Our aim was to identify, among 15 crystals that contain magnesium, a crystal with a band gap of 1.34 eV to within 0.10 eV. Each candidate's band gap was calculated in turn with LDA in GPAW. Structural relaxation had already been carried out with PBEsol before these values were calculated. The table below gives the mean atomic mass of each candidate, which was known before the search began.

```
candidate	mean atomic mass (u)
MgAl (Imma)	26
Mg2GeO4 (spinel)	26
CsRbMg2F6 (P4/mmm)	38
MgZn2O3 (P-3m1)	34
MgHg2S3 (I-4m2)	87
MgIr2O4 (spinel)	68
MgZn3Hg2Se6 (Cm)	91
Mg3ZnO4 (P4/mmm)	25
Mg2Au3 (P-3m1)	128
MgGa4CdO8 (R3m)	39
Mg2ZnCdTe4 (Cm)	92
Mg3Zn2SnO6 (Cm)	35
MgGa2O4 (R3m)	33
Mg5Te4Se (I-4)	71
MgHgTeSe (Pmm2)	108
```

Within crystals that contain magnesium, earlier results show the mean atomic mass and the band gap moving in opposite directions for the most part, with a higher mean atomic mass mostly meaning a smaller band gap, and this informed the order of the search. The search opened with MgZn3Hg2Se6, which gave 0.19 eV. This is too low, so we turned next to a crystal with a lower mean atomic mass, namely MgIr2O4, whose mean atomic mass is 68 u. It gave 0.96 eV. Since the value lay below the target, the next candidate was MgGa4CdO8, which has a lower mean atomic mass of 39 u, and its calculation returned 1.36 eV. The search therefore stopped with this crystal as the one being looked for.